This search concerns CsAlO2 (Fd-3m): which share of O replaced by S brings its volume per atom to 16.810 Å³, within 0.800 Å³? Each run is a calculation with PBE in VASP. Only the settings 0, 25, 50, 75 and 100 % are available for runs.

At 100 %, the first calculation yields 33.222 Å³. Since the first run was made at an extreme setting and returned a value that was too high, the search can continue in one direction only. The next run used 50 % and gave 24.595 Å³. A linear estimate through the two latest runs gives about 5 %. The run at the nearest setting, 0 %, yields 17.275 Å³. The result lies within the tolerance of the target value, so the search is complete after three runs.